### Searching crystals of space group C2/m for a crystal of given mean nearest-neighbour distance

Out of 14 crystals of space group C2/m, which has a mean nearest-neighbour distance of 1.8585 Å, within 0.0400 Å? I computed candidates one after another with PET-MAD-S 1.6 in UPET.

Known mean atomic mass of each candidate:

```
candidate      mean atomic mass (u)
Ti2Nb3N5                      44.45
NaAg4Br5                      85.40
ZrHfSi2Ge4O16                 36.35
Hf5TiC6                       84.37
Ge2Sn                         87.99
YSc5N6                        33.14
CuInS2                        60.62
NbCoO4                        35.97
KY2AgO4                       48.60
Na3ClF2                       23.74
TiAg                          77.87
GeBiSbTe4                    130.54
Sc2Al3GaIn2N8                 36.39
ZrTa2C3                       81.53
```

Among crystals of space group C2/m, those with a higher mean atomic mass have mostly had a larger mean nearest-neighbour distance in earlier results. That guides which candidate to try.

1. I started with Ge2Sn. Its mean nearest-neighbour distance comes out as 2.5276 Å.
2. Above the target. A lower mean atomic mass is tried with NbCoO4 (35.97 u), which gives 1.8506 Å.

It matches 1.8585 Å, which ends the search after two runs.